The search covers 8 sheets that contain chlorine. Target: an electron affinity of 4.312 eV, within 0.060 eV. Each candidate is calculated in turn, with PBE in SIESTA 5.4.2.

Earlier calculations give the band gap of each candidate:

<table>
<tr><th>candidate</th><th>band gap (eV)</th></tr>
<tr><td>MgHgCl4</td><td>2.93</td></tr>
<tr><td>InCl</td><td>2.83</td></tr>
<tr><td>MgZnCl4</td><td>4.77</td></tr>
<tr><td>MgCdCl4</td><td>4.27</td></tr>
<tr><td>CaZnCl4</td><td>4.29</td></tr>
<tr><td>ScTeCl</td><td>2.02</td></tr>
<tr><td>ZnCdCl4</td><td>4.22</td></tr>
<tr><td>InClO</td><td>2.43</td></tr>
</table>

Earlier results for sheets that contain chlorine show a trend. Those with a larger band gap mostly have a smaller electron affinity. This guides the choice.

The search starts with MgZnCl4. The result is 3.307 eV.

The value lies below the target. A candidate with a smaller band gap is needed. MgHgCl4, at 2.93 eV, gives 4.811 eV.

The result is too high. Next is ZnCdCl4, with a larger band gap (4.22 eV). It gives 3.778 eV.

The target of 4.312 eV was not reached. The results point to a band gap between 2.93 eV and 4.22 eV for the wanted crystal. This follows from the rule that guided the search. No untried candidate has a band gap in that window. The best result was 4.811 eV, for MgHgCl4.